**Ge7Sn (Amm2): finding the right strain along [100] under uniaxial stress for a target uniaxial stress**

Take Ge7Sn (Amm2). Which strain along [100] under uniaxial stress gives it a uniaxial stress of 1.84 GPa, to within 0.20 GPa? We'll find out by running PBEsol in GPAW. Runs are possible at -2, -1, +1 and +2 %. That's the full list.

Start with +1 %. It comes out at 0.94 GPa.
Our value is too low. Because more stretching needs more tensile stress, the next step is +2 %. It gives 1.86 GPa.
This one is within the tolerance. So we are finished. It took two runs.